### Search over strain along [0001] under uniaxial stress for a prescribed volume per atom of YAl2GaN4 (P3m1)

The aim is to find the strain along [0001] under uniaxial stress at which the volume per atom of YAl2GaN4 (P3m1) reaches 12.58 Å³, within 0.01 Å³. This is determined by calculations with PBE in VASP 6.6.1. Runs can be carried out at -3, -2, -1 and 0 % only.

The search begins at 0 %, where the result is 12.69 Å³. The present value is too high. As stretching a crystal usually gives it more volume, the appropriate next setting is -1 %. The calculation at this setting gives 12.63 Å³. The straight line through the two latest results crosses the target at about -1.8 %. Accordingly, the next run is made at -2 %, the closest available setting. It gives 12.58 Å³. This value agrees with the target of 12.58 Å³ within the tolerance, so no further run is required.